The task is to find, among 17 point defects in crystals that contain sulfur, one with a change in volume per atom of -1.5 % ± 0.2 %. The candidates are calculated one after another with PBE+D3(BJ) in VASP. The distance to the site's neighbours of each candidate is known from earlier calculations and is listed below.

| candidate | crystal structure | defect | mean distance to neighbours (Å) |
|---|---|---|---|
| TaWS4 | P-6m2 | Br-doped, cell of 24 atoms | 2.6556 |
| GaIn3Se3S | P3m1 | P-doped, −1.5% biaxial strain in the (0001) plane, cell of 32 atoms | 2.3526 |
| HfSeS | Pm | 25% As | 2.7180 |
| TiS3 | P2_1/m | 16.7% Cl, +0.75% biaxial strain in the (001) plane | 2.4287 |
| Ga3InS4 | P3m1 | Sb-doped, cell of 32 atoms | 2.8263 |
| ZrSnS4 | P2/m | 6.25% P | 2.6401 |
| TaMoS4 | P-6m2 | 6.25% Cl | 2.4808 |
| W4Se3S5 | Pm | 25% V | 2.3983 |
| ZrMoS4 | Pmmn | Lu-doped, cell of 24 atoms | 2.6021 |
| MoTeS | P-3m1 | Se-doped, cell of 24 atoms | 2.5345 |
| HfS2 | CdI2 type | I-doped, +1.6% biaxial strain in the (0001) plane, cell of 27 atoms | 2.9407 |
| ReMoSn2S8 | Pmm2 | Sb-doped, cell of 24 atoms | 2.6539 |
| W4Se7S | P3m1 | Br-doped, cell of 36 atoms | 2.6256 |
| WS2 | P6_3/mmc | N-doped, +2% biaxial strain in the (0001) plane, cell of 24 atoms | 2.0273 |
| HfTiSe3S | P3m1 | Sb-doped, cell of 24 atoms | 2.8104 |
| TaS2 | P6_3/mmc | Bi-doped, cell of 24 atoms | 3.0075 |
| ZrSeS | P6_3mc | P-doped, cell of 24 atoms | 2.5029 |

For point defects in crystals that contain sulfur, earlier results indicate that a larger distance to the site's neighbours mostly goes with a larger change in volume per atom. The search uses this relation.

First, Br-doped W4Se7S is calculated, with a change in volume per atom of -0.3 %. A candidate with a smaller distance to the site's neighbours should bring the value down. The next one is TiS3 with 16.7% Cl, whose distance to the site's neighbours is 2.4287 Å, and it gives -0.1 %. The result for TiS3 with 16.7% Cl does not follow the rule of thumb, since it is further from the target. The distance to the site's neighbours is only part of the picture, and the search goes on. Since the value exceeds the target, we turn to a crystal with a smaller distance to the site's neighbours, P-doped GaIn3Se3S (2.3526 Å). Its result is -1.8 %. Linear estimate from the last two results: the target should lie at a distance to the site's neighbours near 2.3660 Å. The closest remaining candidate is W4Se3S5 with 25% V, with 2.3983 Å. Its result is -1.4 %. With a result this close to -1.5 %, this crystal is the one looked for, and the search is complete.